# Searching point defects in crystals that contain thorium for a chosen defect formation energy

The task: find, among 12 point defects in crystals that contain thorium, a crystal whose defect formation energy is 1.90 eV, within 0.10 eV. Each candidate gets its own PET-MAD-S 1.6 calculation in UPET 0.3.1.

The table lists the outward shift of the neighbours of every candidate, taken from earlier calculations.

```
candidate  crystal structure                                                                 defect  mean outward shift of neighbours (Å)
ThSi2               I4_1/amd                                           Si vacancy, cell of 29 atoms                                −0.146
ThGa                    Pnma                             Th vacancy (site 2 of 2), cell of 31 atoms                                −0.002
ThSi                P6_3/mmc                                           Si vacancy, cell of 31 atoms                                 0.012
ThTiB4                  Cmmm                              B vacancy (site 1 of 3), cell of 23 atoms                                 0.192
ThPt2Si2                Immm  Pt vacancy, −1.2% biaxial strain in the (100) plane, cell of 24 atoms                                −0.089
ThLuAl6                P-6m2                            Al vacancy (12-fold site), cell of 23 atoms                                −0.007
ThAlRh                 P-62m                                           Th vacancy, cell of 26 atoms                                 0.009
ThGaSi                 I-4m2                   Th vacancy (next to 4 Ga and 8 Si), cell of 29 atoms                                −0.056
ThAu                    Cmcm  Au vacancy, +1.5% biaxial strain in the (001) plane, cell of 23 atoms                                −0.067
ThOsSi3                 I4mm                                    Th-on-Os antisite, cell of 25 atoms                                 0.252
ThSb2                   Cmme  Th vacancy, +1.5% biaxial strain in the (110) plane, cell of 23 atoms                                −0.017
ThSiS                 I4/mmm                                           Si vacancy, cell of 29 atoms                                 0.074
```

Among point defects in crystals that contain thorium, a larger outward shift of the neighbours mostly goes with a higher defect formation energy, according to earlier results. This guides our next pick. Our first choice, the Si vacancy in ThSi2, yields −0.70 eV. The result falls short, so we pick the Si vacancy in ThSiS, whose outward shift of the neighbours is larger at 0.074 Å. We obtain 1.81 eV. The result lies within the tolerance of the target, which makes this the crystal we seek.